## Worked example: a target maximum zone-centre phonon frequency without LO shift among crystals that contain germanium

Exercise: which of 10 crystals that contain germanium has a maximum zone-centre phonon frequency without LO shift of 337 cm⁻¹, within 10 cm⁻¹? The maximum zone-centre phonon frequency without LO shift is calculated with PET-MAD-S 1.6 in UPET 0.3.1, one candidate at a time.

Start from volume per atom, known for each candidate from earlier calculations.

```
candidate      structure  volume per atom (Å³)
Si7Ge4Sn              Cm                22.052
Sc2GeTe2Se2         Imm2                26.645
ScGeSbTe4          I-4m2                30.812
BaPd2GeP            P4mm                20.338
GeSnPb2C2           P3m1                21.585
ZnGeSbP             Pmm2                24.001
GeSn         zinc blende                29.077
GeSb2Te2Se2         Imm2                30.193
Li2CdGe          Heusler                16.312
Si3Ge4Pb              Cm                23.714
```

Guide: in earlier results for crystals that contain germanium, the maximum zone-centre phonon frequency without LO shift is mostly lower where the volume per atom is larger. The first candidate is GeSnPb2C2, with a maximum zone-centre phonon frequency without LO shift of 540 cm⁻¹. The result is above the target, so we move to a larger volume per atom and take GeSn, at 29.077 Å³. Result: 227 cm⁻¹. Linear estimate from the last two results: a volume per atom of about 26.444 Å³. The closest remaining candidate is Sc2GeTe2Se2, at 26.645 Å³. It gives 232 cm⁻¹. The result is below the target, so we move to a smaller volume per atom and take Si7Ge4Sn, at 22.052 Å³. Result: 480 cm⁻¹. By a straight line through the last two points, the target needs a volume per atom near 24.700 Å³. ZnGeSbP, with 24.001 Å³, is closest among the rest and yields 336 cm⁻¹. This is the crystal sought, found after five runs.